Among 11 crystals that contain strontium, one is sought whose shear modulus lies within 1 GPa of 29 GPa. The shear modulus is obtained candidate by candidate from PET-OMAD-S calculations in UPET 0.3.1.

Values of the mean nearest-neighbour distance from earlier calculations are given for each candidate in the table below.

| candidate | mean nearest-neighbour distance (Å) |
|---|---|
| BaSrPt2As2 (P-6m2) | 2.76 |
| SrCa3 (Cu3Au type) | 3.94 |
| Sr4Se3S (Pm-3m) | 3.07 |
| Sr6HfO8 (Fm-3m) | 2.33 |
| SrCa3Zn2W2O12 (P1) | 2.02 |
| SrMg4Si3 (P4/mmm) | 2.72 |
| NaSrP (P-62m) | 2.99 |
| Sr2WMoO8 (I-4) | 1.91 |
| SrMg2InSn (I4mm) | 2.99 |
| Sr2CaSbN (P4/mmm) | 2.70 |
| BaSrCd10 (P6/mmm) | 3.02 |

The choice is guided by earlier results for crystals that contain strontium, in which a larger mean nearest-neighbour distance is mostly accompanied by a lower shear modulus.

The first calculation, for Sr6HfO8, yields 60 GPa.

The value lies above the target, so Sr4Se3S, whose mean nearest-neighbour distance of 3.07 Å is larger, is calculated next, giving 29 GPa.

As the value meets the target of 29 GPa within the tolerance, the search ends with this crystal.